The aim was to find the biaxial strain in the (001) plane that brings the density of Ca2CrO4 (I4/mmm) to 3.883 g/cm³, within a tolerance of 0.010 g/cm³, on the basis of MACE-MPA-0 calculations carried out in MACE. Runs can be carried out only at -1.5, 0, +1.5 and +3 %, with no intermediate settings.

The search starts at 0 % with a result of 3.815 g/cm³. With the current value too low, the choice of the next setting follows from the fact that stretching a crystal usually lowers its density. Accordingly, −1.5 % is calculated next and yields 3.880 g/cm³. Since this is within the tolerance, the search is complete after two runs.